A search of aluminium-doped crystals that contain nitrogen by change in volume per atom

The goal is to find which of 15 aluminium-doped crystals that contain nitrogen has a change in volume per atom of -0.7 %, within 0.1 %. The change in volume per atom is calculated with r2SCAN in the unnamed code, one candidate at a time. The table below lists the distance to the site's neighbours of each candidate. These values come from earlier calculations.

```
candidate   crystal structure                      defect  mean distance to neighbours (Å)
YGa2N3                   P3m1  Al-doped, cell of 24 atoms                            1.952
WN                    WC type  Al-doped, cell of 36 atoms                            2.128
GaN                  wurtzite  Al-doped, cell of 48 atoms                            1.896
Ga3InN4                P6_3mc  Al-doped, cell of 32 atoms                            1.910
GaInAsN            I2_12_12_1  Al-doped, cell of 32 atoms                            2.210
Si5GeN8                   I-4  Al-doped, cell of 56 atoms                            1.873
SiGe4SnN8                 I-4  Al-doped, cell of 28 atoms                            1.871
CuBC4N4                 P-43m  Al-doped, cell of 40 atoms                            1.828
ScN               zinc blende  Al-doped, cell of 32 atoms                            1.948
Ba2ZnAsN               P2_1/m  Al-doped, cell of 40 atoms                            1.797
CdCN2                    R-3m  Al-doped, cell of 64 atoms                            1.711
Si3Ge2SnN8                 Pm  Al-doped, cell of 42 atoms                            1.893
CuPN2                   I-42d  Al-doped, cell of 32 atoms                            1.838
Zn3N2                    Ia-3  Al-doped, cell of 40 atoms                            1.922
LiGe2N3                Cmc2_1  Al-doped, cell of 36 atoms                            1.863
```

We use a trend to guide the search. For aluminium-doped crystals that contain nitrogen, earlier results link a larger distance to the site's neighbours to a smaller change in volume per atom in most cases.

The first crystal to be calculated is Al-doped GaInAsN. It gives -1.8 %. This is too low. The next choice is Al-doped WN, which has a smaller distance to the site's neighbours of 2.128 Å. Its result is -0.7 %. This crystal meets the target. No further candidates need to be checked.